We look for the biaxial strain in the (0001) plane at which ZnSe (wurtzite) has a band gap of 2.25 eV. A deviation of up to 0.01 eV is accepted. The calculations use GLLB-SC in GPAW. The structures used here were not relaxed with the same method. Their relaxation had been done with PBEsol. We can run calculations at the following settings only: 0, +1, +2 and +3 %.

The first setting tried is +1 %. The calculation gives 2.39 eV. The first value lies above the target. One run cannot tell which way to move. A second run at +3 % gives 2.12 eV. Drawing a straight line through the last two results gives about +2.0 % for the target. The nearest setting available is +2 %. It yields 2.25 eV. That meets the target of 2.25 eV. No further runs are needed.